Goal: a strain normal to the plane of 0.9 % (within 0.1 %) for In4Sb3P (P3m1), to be reached by adjusting the biaxial strain in the (0001) plane. All runs used PBEsol in Quantum ESPRESSO 7.5. The runs were limited to -1.6, -0.8, +0.8 and +1.6 %. No other settings were possible.

Started at −0.8 %. Result: 0.5 %.

So far the result was too low. It is known that a crystal that is stretched in a plane usually gets thinner across it. On that basis −1.6 % was chosen next. It gave 0.9 %. The run at −1.6 % gave 0.9 %, which met the target of 0.9 %. This took two runs.